Among 16 crystals that contain cobalt, we want the one that reaches a net spin moment per atom of 0.51 μB, within 0.06 μB. We compute the net spin moment per atom with r2SCAN in VASP 6.6.1, one crystal after another. Before these calculations, we relax the crystal structures with a different method, PBEsol. From earlier calculations we already have the density of states near the Fermi level of each candidate, and we put them in a table.

```
candidate           DOS within 0.2 eV of the Fermi level (states/eV per atom)
YCoNi4 (Cmmm)                                                             0.7
CoAg2 (fluorite)                                                          0.3
ZnCo3NiCu3 (P-6m2)                                                        0.7
Co2Ni2Pd (R-3m)                                                           1.1
Co3Cu (P-6m2)                                                             0.9
Co3Rh3Ru2 (P3m1)                                                          1.0
AlCoNiPt (Pmmm)                                                           0.5
CrFeCoGe (F-43m)                                                          0.5
Co2NiRu2 (R3m)                                                            1.1
Mn2Co3Ni3 (Pmm2)                                                          0.7
YCoAgB2 (I-4m2)                                                           0.5
CoPt (R-3m)                                                               0.9
Fe2CoRh (Cmmm)                                                            0.7
CoCu5 (P2/m)                                                              0.5
Co5Ru (C2/m)                                                              0.8
Al3CoNiIr (P3m1)                                                          0.3
```

For crystals that contain cobalt, earlier results tell us something useful: when the density of states near the Fermi level is higher, the net spin moment per atom is mostly larger too. So we let the density of states near the Fermi level steer the search.

We try CoPt first and find 1.10 μB. Since we're above the target, we try YCoNi4, with its lower density of states near the Fermi level of 0.7 states/eV per atom. It gives 0.53 μB. So this is the crystal we are looking for, and we stop after two runs.